# A search among crystals of space group I4/mcm for a prescribed minimum direct gap

Which of 14 crystals of space group I4/mcm has a minimum direct gap of 0.823 eV, within 0.200 eV? To answer this, the minimum direct gap is calculated candidate by candidate at the HSE06@PBE level using GPAW. The crystal structures had previously been relaxed with r2SCAN. Known values of the mean atomic mass for all candidates are summarised as follows.

| candidate | mean atomic mass (u) |
|---|---|
| InAgI2 | 119 |
| TlS | 118 |
| GaTlSe2 | 108 |
| YTlTe2 | 137 |
| YTlSe2 | 113 |
| Tl3SeO4F | 86 |
| KGe2Br5 | 73 |
| GaTlTe2 | 132 |
| CsInS2 | 78 |
| KPb2Br5 | 107 |
| SrHfO3 | 63 |
| SrSnO3 | 51 |
| KSn2Cl5 | 57 |
| KClF4 | 25 |

The choice of candidates is guided by the observation, from earlier results for crystals of space group I4/mcm, that a higher mean atomic mass tends to coincide with a smaller minimum direct gap. The search starts with KClF4, yielding 5.518 eV. As this exceeds the target, a crystal with a higher mean atomic mass is chosen next: TlS, with 118 u, which gives 1.500 eV. A linear estimate based on the two latest results gives a mean atomic mass of about 134 u. The closest remaining crystal, GaTlTe2 (132 u), yields 0.920 eV. The result agrees with 0.823 eV within the tolerance, so this crystal is the one sought.